At which strain along [11-20] under uniaxial stress does SiTe2 (CdI2 type) have a volume per atom of 27.661 Å³? Tolerance 0.020 Å³. Runs use r2SCAN+D3(BJ) in VASP 6.6.1. The available settings are -3, -1.5, 0, +1.5 and +3 %. Nothing in between can be run.

Run 1, at 0 %, gives 27.771 Å³. -3 % is next, because stretching a crystal usually gives it more volume and the value so far is too high. It gives 27.494 Å³. A line through the last two points hits the target near -1.2 %. Closest option is -1.5 %. Got 27.652 Å³. The result is within the tolerance. The search is finished after three runs.

Full list of runs, in sequence:

```
strain (%)  volume per atom (Å³)
0                         27.771
-3                        27.494
-1.5                      27.652
```